The aim is to find, among 8 films that contain platinum, one with a density of states near the Fermi level of 1.962 states/eV per atom (tolerance 0.060 states/eV per atom). Candidates are calculated one by one using PBE in SIESTA. Values of mean nearest-neighbour distance from earlier calculations are listed for every candidate below.

| candidate | crystal structure | film | mean nearest-neighbour distance (Å) |
|---|---|---|---|
| CoNi2PtSi4(010) | – | 12 Å, Co at the surface | 2.2916 |
| Pt3Ge(010) | C2/m | 11.7 Å | 2.5291 |
| VPt2(001) | Immm | 8.4 Å | 2.6887 |
| PtSi(010) | Pnma | 7.2 Å | 2.4062 |
| Ti2NiPtSi4(010) | – | 13 Å, Ni at the surface | 2.4591 |
| CoNiPt2Si4(110) | – | 9 Å, Co at the surface | 2.3358 |
| Pd3Pt2(001) | – | 10 Å, Pt at the surface | 2.7604 |
| Ti2ZnPt(110) | P4mm | 4.6 Å | 2.5962 |

Earlier results for films that contain platinum show that those with a larger mean nearest-neighbour distance mostly have a higher density of states near the Fermi level, and this guided the choice of candidates.

Ti2NiPtSi4(010) is calculated first and gives 0.578 states/eV per atom.

With the result too low, the next choice is Pd3Pt2(001), which has a larger mean nearest-neighbour distance (2.7604 Å). The calculation gives 2.154 states/eV per atom.

Draw a straight line through the last two results. It reaches the target near a mean nearest-neighbour distance of 2.7237 Å. The closest remaining candidate is VPt2(001) (2.6887 Å), and it gives 1.317 states/eV per atom.

The search was closed at this point. Its rule, together with the values found so far, narrows the mean nearest-neighbour distance of the crystal sought to between 2.6887 Å and 2.7604 Å. None of the candidates still untried lies within that range, and the closest result remains Pd3Pt2(001)'s, at 2.154 states/eV per atom.